Search over biaxial strain in the (110) plane for a given maximum zone-centre phonon frequency without LO shift of Al2Au (antifluorite)

The question is at which biaxial strain in the (110) plane the maximum zone-centre phonon frequency without LO shift of Al2Au (antifluorite) comes to 275.5 cm⁻¹, within 0.7 cm⁻¹. The runs use PBEsol in GPAW. The available settings are -0.8, 0, +0.8 and +1.6 %. No other setting can be run.

Start at 0 %. The run gives 266.3 cm⁻¹. The value so far is too low. A second run follows at -0.8 %, to see which way to go. Result: 275.8 cm⁻¹. This matches 275.5 cm⁻¹ within the tolerance. The search stops after two runs.